**Finding the pressure that gives Sr2ZrTiO6 (P4/mmm) a set mean nearest-neighbour distance**

Using PBEsol in VASP 6.6.1, we searched for the pressure giving a mean nearest-neighbour distance of 2.120 Å for Sr2ZrTiO6 (P4/mmm), to within 0.001 Å. The available runs covered 0, 2, 4 and 6 GPa and no other settings.

Starting at 0 GPa, we obtained 2.134 Å.

4 GPa came next and gave 2.119 Å. It was chosen because the value had been too high and pressure usually brings the atoms closer together. It was within the tolerance, so the search stopped there.